This entry finds the biaxial strain in the (001) plane at which the band gap of CaLi2GeO4 (I-42m) reaches 6.74 eV, within 0.01 eV. Calculations with G0W0@PBE in VASP supply each value. The geometries rest on a prior relaxation with PBEsol, a different method from the one used for the values. Only the settings -1.5, -1, -0.5 and 0 % are available for this search.

At 0 %, the first calculation gives 6.70 eV.

The opening run takes the outermost setting and falls short of the target. No setting lies further out, so the next candidate is -0.5 %. It gives 6.74 eV.

This result is close enough to 6.74 eV, and the search ends after two runs.